A wanted change in volume per atom and where to find it among point defects in crystals that contain selenium

Among 10 point defects in crystals that contain selenium, we look for one whose change in volume per atom equals −2.1 % to within 0.2 %. The change in volume per atom is calculated with optPBE-vdW in VASP, one candidate after another.

From earlier calculations we already know the distance to the site's neighbours of each candidate, as listed in the following table.

| candidate | crystal structure | defect | mean distance to neighbours (Å) |
|---|---|---|---|
| Mo4Se7S | R3m | N-doped, cell of 24 atoms | 2.005 |
| Ga4CdSb4Se | R3m | Bi-doped, cell of 40 atoms | 2.811 |
| ZnSe | wurtzite | Sn-doped, cell of 36 atoms | 2.651 |
| ZrSe2 | CdI2 type | Mg-doped, cell of 27 atoms | 2.746 |
| SnSb4Se7 | P-3m1 | As-doped, cell of 48 atoms | 2.954 |
| PtSe2 | CdI2 type | Ru-doped, cell of 27 atoms | 2.516 |
| Mg2GaCuSe4 | I-42m | I-doped, cell of 40 atoms | 2.892 |
| Cu2ZnSnSe4 | I-42m | Sb-doped, cell of 32 atoms | 2.731 |
| WMo2Te4Se2 | P-6m2 | V-doped, cell of 36 atoms | 2.559 |
| SnSe2 | CdI2 type | Si-doped, cell of 27 atoms | 2.558 |

Our choice is guided by earlier results for point defects in crystals that contain selenium, in which a larger distance to the site's neighbours mostly went along with a larger change in volume per atom.

Our first choice is As-doped SnSb4Se7, for which we obtain −0.9 %.

Since the result is too high, Bi-doped Ga4CdSb4Se comes next. Its distance to the site's neighbours of 2.811 Å is smaller. The calculation gives 1.3 %.

The rule of thumb fails for Bi-doped Ga4CdSb4Se, whose result lies further from the target, and this reminds us that the distance to the site's neighbours is not the only influence. We carry on with the search. As the last result is too high, we pick Ru-doped PtSe2, whose distance to the site's neighbours of 2.516 Å is smaller, and find −3.6 %.

The straight line through the two most recent results reaches the target at a distance to the site's neighbours of about 2.606 Å. Choosing the nearest remaining crystal, Sn-doped ZnSe with 2.651 Å, we find 1.7 %.

By a linear estimate from the last two results, the target should lie at a distance to the site's neighbours of about 2.554 Å. The candidate left that comes nearest is Si-doped SnSe2, with 2.558 Å, and its result is −2.0 %.

The result lies close enough to the target of −2.1 %, and this crystal is therefore the one sought.